Which biaxial strain in the (001) plane gives Pt2Ir2Si3Ge (Pm) a volume per atom of 15.587 Å³, within 0.020 Å³? We find out by calculation with PET-OMat-S in UPET. Only the settings -1, 0, +1 and +2 % are open to us.

The starting point is 0 %. There the value is 15.283 Å³. So far the value is too low. We know that stretching a crystal usually gives it more volume. The search therefore moves to +1 %. The result is 15.440 Å³. Fitting a straight line to the last two runs gives about +1.9 %. So the next run is at +2 %. It gives 15.598 Å³. This meets the target within the tolerance. The search took three runs.